### Search for the biaxial strain in the (001) plane at which Al4CoNi3 (Im-3m) reaches a target volume per atom

For Al4CoNi3 (Im-3m), the biaxial strain in the (001) plane is varied until the volume per atom is 11.987 Å³ within 0.005 Å³. All runs use SevenNet-0 in SevenNet 0.13.0. Runs are possible only at the following settings: -1, -0.5, 0, +0.5 and +1 %.

Starting at -0.5 % gives 11.917 Å³. So far the result is too low, and because stretching a crystal usually gives it more volume, the search moves to +0.5 %: 11.961 Å³. A linear estimate through the last two results gives about +1.09 %. Nearest available is +1 %: 11.988 Å³. The result is within the tolerance, and the search stops.